### Which of the crystals that contain boron has the wanted mean nearest-neighbour distance

Among 10 crystals that contain boron, I searched for one with a mean nearest-neighbour distance of 1.6920 Å, to within 0.0100 Å, calculating candidates one by one with r2SCAN+D3(BJ) in VASP. Each candidate is listed with its mean atomic mass, known beforehand.

```
candidate,mean atomic mass (u)
B6SbN5 (Amm2),21.39
B2SbN (Cmm2),39.35
Al3B3AsN5 (Cm),21.53
AlB3N4 (P-6m2),14.43
BP (R-3m),20.89
B6PN5 (P-6m2),13.82
GaB2N3 (R32),22.23
InB3PN3 (P3m1),27.53
GaBPN (P-6m2),31.38
GaB5As6 (Pmm2),47.78
```

Among crystals that contain boron, a higher mean atomic mass has mostly gone with a larger mean nearest-neighbour distance in earlier results, so I let that guide which candidate to try.

The first run, on BP, gives 1.8595 Å.

Too high, so I move to a lower mean atomic mass and pick B6PN5 (13.82 u). The result is 1.5275 Å.

Going by a straight line through the last two results, the target lies near a mean atomic mass of 17.32 u. The closest remaining candidate is AlB3N4, at 14.43 u, which gives 1.5562 Å.

I am closing this search without a match. From the results so far and the rule that guided the search, the crystal I am looking for should have a mean atomic mass between 14.43 u and 20.89 u, but none of the untried candidates falls in that range. The closest result was that of AlB3N4, at 1.5562 Å.